This section describes a search among 11 crystals that contain tungsten for a mean nearest-neighbour distance of 2.1767 Å, allowing 0.0200 Å. Candidates are calculated one at a time with BEEF-vdW in VASP 6.6.1.

For every candidate we already know the mean atomic mass, as given in the following table.

| candidate | structure | mean atomic mass (u) |
|---|---|---|
| NbW2CN2 | Cm | 83.44 |
| W4Si3Ge5 | Imm2 | 98.56 |
| TaWSi4 | P4/nmm | 79.52 |
| TaWGe | P4/nmm | 145.81 |
| WTe2 | P6_3/mmc | 146.35 |
| PtWMo2 | Amm2 | 142.71 |
| TiW2CN2 | Cm | 75.93 |
| Pt2WMo5 | P-4m2 | 131.72 |
| W2Si3Ge | Amm2 | 87.43 |
| PtW3 | Pm-3n | 186.65 |
| WMo2Te4Se2 | P3m1 | 116.01 |

For crystals that contain tungsten, earlier results indicate that the mean nearest-neighbour distance is mostly larger where the mean atomic mass is higher. The choice of candidates follows this trend.

Starting with TaWGe, we obtain a mean nearest-neighbour distance of 2.6545 Å.

This is too high, so the next candidate should have a lower mean atomic mass. We take TiW2CN2, with a mean atomic mass of 75.93 u, and obtain 2.1658 Å.

The result agrees with the target within the tolerance, so the search ends with this crystal.